# Finding the biaxial strain in the (010) plane that gives HfTiSi2O8 (Pmmm) the wanted band gap

Using VASP with r2SCAN, I searched for the biaxial strain in the (010) plane at which the band gap of HfTiSi2O8 (Pmmm) comes to 1.785 eV, within 0.009 eV. The settings we could run are -4.5, -3, -1.5 and 0 %. Nothing in between was computed.

Run 1 at -1.5 % comes out at 1.920 eV.

That's too high, and one run doesn't show which way to go, so the next is at -3 %. It gives 1.865 eV.

The last two runs, joined by a straight line, hit the target at roughly -5.2 %. -4.5 % is the nearest setting I can use, and it gives 1.782 eV.

Good enough. The search ends here, after three runs in total.

Below is the full list of runs, in the order I made them.

```
strain (%)  band gap (eV)
-1.5                1.920
-3                  1.865
-4.5                1.782
```